This report tracks a search for the biaxial strain in the (001) plane that brings the density of AlFe3Ni3Sb (Amm2) to 8.49 g/cm³ within 0.02 g/cm³, using PBEsol in VASP 6.6.1. Only the settings -1.5, -0.75, 0, +0.75 and +1.5 % are available for runs.

Starting at 0 % gives 8.52 g/cm³. So far the result is too high, and stretching a crystal usually lowers its density. The search therefore moves to +1.5 %, giving 8.37 g/cm³.

The results at 0 % and +1.5 % bracket the target. A run at +0.75 %, between the two, gives 8.44 g/cm³. The search ends without a match. Between the neighbouring settings 0 % and +0.75 % the result crosses 8.49 g/cm³, but neither falls within tolerance. 0 % comes closest, with 8.52 g/cm³, and a straight line between the two gives about +0.28 %.